MgTe (wurtzite): band gap as a function of strain along [11-20] under uniaxial stress

This entry seeks the strain along [11-20] under uniaxial stress at which MgTe (wurtzite) has a band gap of 2.30 eV. A deviation of 0.01 eV is accepted. The runs use PBEsol in VASP. Runs are available only at the following settings: -3, -2, -1 and 0 %.

Run one is at 0 %. It gives 2.39 eV. The first setting tried was the outermost one available. The value it produced was too high. Only one direction is left open. The next run uses -2 % and returns 2.34 eV. A straight line through the two latest points reaches the target at roughly -3.6 %. The setting -3 % comes closest. The run there gives 2.29 eV. The tolerance is met. The search is complete after three runs.